In this exercise we ask at which biaxial strain in the (0001) plane the density of HfTi6C2N5 (R3m) reaches 6.69 g/cm³, within 0.02 g/cm³. We answer the question with MACE-MPA-0 calculations in MACE. Only -3.6, -2.4, -1.2 and 0 % are available as settings for the runs, and any answer must be chosen from among them.

A first run at 0 % gives a value of 6.58 g/cm³.

Since the value is too low and stretching a crystal usually lowers its density, there is no need to test settings on the other side. The next run, at -1.2 %, produces 6.68 g/cm³.

That is close enough to the target of 6.69 g/cm³, and the search stops after two runs.